This section searches 9 crystals of space group P4/mmm that contain oxygen for a bulk modulus of 102.53 GPa, with a tolerance of 3.00 GPa. The calculations use PET-OMAD-S in UPET and proceed candidate by candidate.

The volume per atom of each candidate has been calculated before. The table that follows reports these results.

```
candidate  volume per atom (Å³)
CaCdO2                    13.21
WTeO6                     14.34
WMoO6                     13.71
SrAgO2                    14.50
SrAuO2                    14.76
Mg3ZnO4                    9.47
WSeO6                     12.91
LuBi2IO4                  17.84
Sr2ScTaO6                 13.15
```

Among crystals of space group P4/mmm that contain oxygen, a larger volume per atom has in earlier results mostly gone together with a lower bulk modulus. The search draws on this tendency.

The first candidate is CaCdO2. Its bulk modulus comes out as 122.78 GPa.

The next candidate, WTeO6, has a larger volume per atom of 14.34 Å³, since the last result was too high. It gives 166.90 GPa.

Against the rule of thumb, WTeO6 lies further from the target than before. The volume per atom is therefore not the only influence. The search goes on. Since the value is too high, the next candidate should have a larger volume per atom. For SrAuO2 (14.76 Å³), the result is 102.32 GPa.

This value is close enough to the target of 102.53 GPa. The search among the crystals ends here.